I sought the thickness of a hydrogen-capped film with (010) faces at which the band gap of Si3Sn (Fmm2) reaches 1.265 eV within 0.040 eV, using optB88-vdW calculations in CP2K. Calculations can be carried out only at the following settings: 4.8, 9.6, 14.5 and 19.3 Å.

The initial calculation at 19.3 Å resulted in 0.546 eV. My first run, at an end of the range of settings, fell short of the target. With every remaining setting on one side of it, I continued with 14.5 Å and obtained 0.672 eV. The last step moved in the right direction but not far enough, so I went on to 4.8 Å, which gave 1.288 eV. With this value inside the tolerance, I stopped the search after three runs in total.